## Which of the crystals that contain gold meets the formation energy requirement

Goal: pick, from 12 crystals that contain gold, a crystal with a formation energy of -0.2994 eV/atom within 0.0200 eV/atom. The formation energy comes from LDA runs in the unnamed code, one candidate at a time. We have the mean atomic mass for all candidates in advance, as listed here.

```
candidate     structure  mean atomic mass (u)
Mg2AgAu         Heusler                  88.4
AuPt            WC type                 196.0
CuAuSn8            C222                 121.0
AuPb2            I4/mcm                 203.8
Ni2Cu3Au3          P2/m                 112.4
AlAu          CsCl type                 112.0
CdAuSb           P4/nmm                 143.7
CuAuSb           P4/nmm                 127.4
GaAuSb           P4/nmm                 129.5
Au2PdPt           P-6m2                 173.9
GaAuTeSe     I2_12_12_1                 118.3
La2Co3AuSi4       P-4m2                  76.4
```

For crystals that contain gold, earlier results link a higher mean atomic mass to a higher formation energy in most cases, and the search follows this trend.

We start with AuPb2, which gives -0.0886 eV/atom.

Too high. The next choice is Au2PdPt, with a lower mean atomic mass of 173.9 u, and it returns 0.0082 eV/atom.

Against expectation, Au2PdPt shifts the result away from the target. We conclude that mean atomic mass alone does not control it and continue. To bring the value down, we pick a crystal with a lower mean atomic mass, CuAuSb at 127.4 u. It gives 0.1631 eV/atom.

CuAuSb breaks the rule of thumb and moves the value away from the target. Other factors besides mean atomic mass clearly matter, so the search proceeds. To bring the value down, we pick a crystal with a lower mean atomic mass, La2Co3AuSi4 at 76.4 u. It gives -0.7162 eV/atom.

A linear estimate places the target at about 100.6 u in mean atomic mass, so we run AlAu, whose mean atomic mass of 112.0 u is nearest. The result is -0.3096 eV/atom.

This crystal satisfies the target of -0.2994 eV/atom within the tolerance, and the search closes after five runs.